The search covers 13 crystals that contain scandium, and ends when a candidate with a minimum optical phonon frequency of 170.3 cm⁻¹, within 5.0 cm⁻¹, is found. Each SevenNet-l3i5+D3(BJ) calculation is done in SevenNet.

Each candidate's bulk modulus is already known from earlier work and is given in the table below.

\begin{tabular}{lr}
\hline
candidate & bulk modulus (GPa) \\
\hline
Sc3AlIn2N6 (Cm) & 200.90 \\
ScAlCu2O4 (P2/m) & 158.73 \\
YScF6 (P-3m1) & 95.19 \\
ScAl3O6 (R3) & 219.24 \\
ScInN2 (P4/mmm) & 188.78 \\
Sc5AlN6 (P2/m) & 216.36 \\
Y6ScInN8 (C2/m) & 168.59 \\
YScTa2O8 (P2) & 132.33 \\
Sc3SbO6 (R3) & 121.17 \\
LaScAl2O6 (P-3m1) & 162.99 \\
ScInTe3 (Cm) & 34.37 \\
ScTaO4 (I-4m2) & 177.59 \\
ScAlCu2O4 (C2/m) & 155.66 \\
\hline
\end{tabular}

Candidates are picked using a trend seen in earlier results for crystals that contain scandium, where a higher bulk modulus mostly goes with a higher minimum optical phonon frequency. The first candidate is ScAlCu2O4 (P2/m), with a minimum optical phonon frequency of 51.9 cm⁻¹. The value is below the target. The next candidate has a higher bulk modulus: ScAl3O6, at 219.24 GPa, which gives 246.1 cm⁻¹. The last two results, joined by a straight line, reach the target at a bulk modulus of approximately 195.62 GPa. The next candidate is therefore Sc3AlIn2N6 (200.90 GPa), giving 100.7 cm⁻¹. Drawing a straight line through the two latest results gives a bulk modulus of about 209.68 GPa. Sc5AlN6, with 216.36 GPa, is the nearest of those remaining and gives 138.5 cm⁻¹. The search ended without a match. Going by the results so far and the rule that guided the search, the wanted crystal should have a bulk modulus between 216.36 GPa and 219.24 GPa, but none of the untried candidates falls within that range. The closest result was that of Sc5AlN6, at 138.5 cm⁻¹.